### Finding a target maximum zone-centre phonon frequency without LO shift among crystals of space group P-3m1 that contain tin

Calculations with PET-OMat-S in UPET are used to identify which of 13 crystals of space group P-3m1 that contain tin has a maximum zone-centre phonon frequency without LO shift of 221.43 cm⁻¹, to within 10.00 cm⁻¹. They are done one candidate at a time. Earlier calculations give the bulk modulus for each candidate, as shown below.

```
candidate    bulk modulus (GPa)
InAuSn2                    29.5
Hg2SnTe2Se                 43.2
CoCu2Au3Sn6                78.8
Cd2SnS3                    62.7
InCuSn2                    42.3
Ge2SnTe2Se                 45.7
AgPtSn2                    67.3
Ti3Fe6Sn2C                161.5
Hf4Sn2CN                  143.8
AuPtSn2                    90.5
GeSn2S3                    56.1
TlIr2Sn2                  114.0
CuPtSn2                    98.2
```

Among crystals of space group P-3m1 that contain tin, a higher bulk modulus has mostly been found together with a higher maximum zone-centre phonon frequency without LO shift in earlier results. The search makes use of this.

We begin with InCuSn2, which gives 153.86 cm⁻¹.

The result falls short of the target. The next candidate therefore has a higher bulk modulus: Cd2SnS3 (62.7 GPa), which gives 236.37 cm⁻¹.

A straight line through the last two results puts the target at a bulk modulus of about 59.0 GPa. Of the remaining candidates, GeSn2S3 comes nearest (56.1 GPa), and it gives 225.81 cm⁻¹.

The result falls within the tolerance, and the search among the crystals stops here after three runs.